## On the share of Se replaced by Te required for a chosen bulk modulus in MgSe (rock salt)

Using the unnamed code at the HSE06 level, we search for the share of Se replaced by Te at which MgSe (rock salt) attains a bulk modulus of 63 GPa, to within 1 GPa. The search is restricted to the discrete settings 0, 16.7, 66.7, 83.3 and 100 %.

An initial run at 100 % yields 51 GPa.

With the extreme setting yielding an insufficient value in the first run, the remaining candidates all lie on a single side. The subsequent calculation at 83.3 % returns 52 GPa.

The direction of the last step was correct but its size too small. Continuing to 66.7 % gives 54 GPa.

The last step moved in the right direction but not far enough, so the next run is at 0 %, further along. It gives 66 GPa.

A straight line through the last two runs reaches the target at approximately 17 %. The nearest available setting, 16.7 %, gives 63 GPa.

Agreement with 63 GPa is thus achieved within the tolerance, concluding the search after five runs.